The target is a minimum direct gap of 3.814 eV for ZrO2 (P2_1/c), with a tolerance of 0.020 eV, and the setting to be varied is the biaxial strain in the (001) plane. The calculations are done with PBE in VASP 6.6.1. It should be kept in mind that the runs are restricted to the settings -3, -1.5, 0, +1.5 and +3 %.

Starting at +3 %, the calculation returns 3.532 eV. The search began at one of the two extreme settings, and the value obtained there was too low. This leaves only the settings on a single side as options, and 0 % was run next. It gave 3.678 eV.

Drawing a straight line through the last two runs places the target near −2.8 %. The closest setting that can be used is −3 %, and there the result is 3.991 eV. A linear estimate from the last two points puts the target at roughly −1.3 %. The next run is therefore made at −1.5 %, the nearest available setting, and gives 3.800 eV. This result lies close enough to the target, so no further runs are needed.

The runs discussed so far are summarised in the table below, which keeps the order in which they were performed.

```
strain (%)  minimum direct gap (eV)
3                             3.532
0                             3.678
−3                            3.991
−1.5                          3.800
```